We searched for the strain along [0001] under uniaxial stress that gave Re (P6_3/mmc) a volume per atom of 14.99 Å³, within 0.01 Å³. The calculations used EAM in LAMMPS. The available settings were 0, +1, +2 and +3 %. No others could be used.

At 0 %, the first run gave 14.75 Å³. So far the result was too low. It is known that stretching a crystal usually gives it more volume. That pointed to +2 % as the next setting. The run gave 14.90 Å³. The linear estimate from the last two runs was about +3.2 %. The nearest setting we could use was +3 %. There the value was 14.98 Å³. The target was 14.99 Å³, and this result fell within the tolerance. The search ended.